# Looking for a target band gap among crystals that contain rubidium

The question here is which of 13 crystals that contain rubidium has a band gap of 1.185 eV, within 0.080 eV. We calculate the band gap for one candidate at a time with MS2 in GPAW. We relaxed the structures with r2SCAN first and then ran the calculations on them. The table below gives the mean atomic mass of each candidate, which is known beforehand.

| candidate | structure | mean atomic mass (u) |
|---|---|---|
| Rb4B4Se5S7 | P1 | 50.22 |
| Rb2B2SeS5 | P2_1 | 43.18 |
| RbKWCl6 | F-43m | 57.90 |
| RbNbN2 | R-3m | 51.60 |
| RbNiF3 | cubic perovskite | 40.23 |
| RbMnF3 | cubic perovskite | 39.48 |
| Rb2PtC2 | P-3m1 | 78.01 |
| Rb2Pt3Se4 | Fmmm | 119.12 |
| Rb2SnCl6 | Fm-3m | 55.82 |
| Rb4TeS | R-3m | 83.59 |
| Rb4B4Se9S3 | P1 | 59.60 |
| Rb2CO3 | P6_3/mcm | 38.49 |
| RbBS3 | P2_1/c | 38.49 |

In earlier results for crystals that contain rubidium, the crystals with a smaller band gap were mostly the ones with a higher mean atomic mass, so we use the mean atomic mass to guide the search.

Starting with RbBS3, we get 3.002 eV. That is too high. The next candidate, Rb2PtC2, has a higher mean atomic mass (78.01 u) and gives 1.136 eV. So this crystal matches within the tolerance, and the search stops here.